Using PBEsol in VASP, we will search for the biaxial strain in the (100) plane at which the volume per atom of CdAg3 (Pnnm) comes to 17.26 Å³, allowing a deviation of 0.02 Å³. Keep in mind that runs can only be done at the following settings: -1, -0.5, 0, +0.5 and +1 %.

The first calculation, at -1 %, gives 17.18 Å³. So far the value is too low. Since stretching a crystal usually gives it more volume, the next setting should lie on the side this points to, so we try 0 %. It gives 17.34 Å³.

From the last two runs, a linear estimate puts the target at roughly -0.50 %. We take -0.5 %, the nearest available setting, and obtain 17.26 Å³. Here the result matches the target of 17.26 Å³ within the tolerance, and the search ends.